Which of these 10 crystals of three elements has a mean nearest-neighbour distance of 2.64 Å, within 0.01 Å? I calculated the mean nearest-neighbour distance with PBEsol in VASP, one candidate at a time.

For each candidate the mean atomic mass is already known and given here.

```
candidate         structure  mean atomic mass (u)
TiInRu2              P4/mmm                    91
NaHgH3     cubic perovskite                    45
Al8AsP7                P3m1                    32
LuNi2Ge2             I4/mmm                    88
ZrTi3Si4             P2_1/m                    43
Hf2ZnRe             Heusler                   152
NaAg4P2                R-3m                    74
Mg3Zn2S5               Immm                    36
TiPdSi2              Pmc2_1                    53
Zn2HgS3                 R3m                    71
```

Among crystals of three elements, a higher mean atomic mass has mostly gone with a larger mean nearest-neighbour distance in earlier results, so I let that guide which candidate to try.

The search starts at Zn2HgS3, whose mean nearest-neighbour distance is 2.35 Å.

That is too low, so next is a crystal with a higher mean atomic mass: Hf2ZnRe, with 152 u. It gives 2.82 Å.

Above the target, so I went to a lower mean atomic mass. TiInRu2 (91 u) gives 2.67 Å.

From a linear estimate over the last two runs, the mean atomic mass should be about 79 u. The closest remaining candidate is NaAg4P2 at 74 u, which gives 2.63 Å.

That matches the target of 2.64 Å within the tolerance, so this crystal is the one, found after four runs.